**Share of Al replaced by B as a control of the density in AlN (wurtzite)**

This section locates, by r2SCAN calculations in the unnamed code, the share of Al replaced by B for which the density of AlN (wurtzite) equals 3.30 g/cm³ within 0.01 g/cm³. Calculations are available only at 0, 12.5, 50, 75 and 100 %.

The calculation at 0 %, the starting point, gives 3.27 g/cm³. At the extreme setting the first result was too low, which leaves settings on one side only. The next run, at 50 %, gave 3.40 g/cm³. Drawing a straight line through the last two results gives about 12 % for the target. At 12.5 %, the nearest setting available, the result is 3.30 g/cm³. This result lies within the tolerance, which ends the search after three runs.